We look for the share of O replaced by Cl that gives TiO2 (I4/mmm) a lattice parameter a of 8.92 Å, to within 0.02 Å, using SevenNet-0 in SevenNet 0.13.0. We can run the calculations only at 0, 4.17, 6.25 and 12.5 %.

First run at 12.5 %: 9.27 Å. The first run sits at an end of the available settings and comes out too high. That leaves settings on one side only. Next is 6.25 %, which gives 9.01 Å.

We fit a straight line to the last two runs, which hits the target near 4.1 %. The run at 4.17 %, closest to that, gives 8.93 Å. The result falls within the tolerance, and the search ends.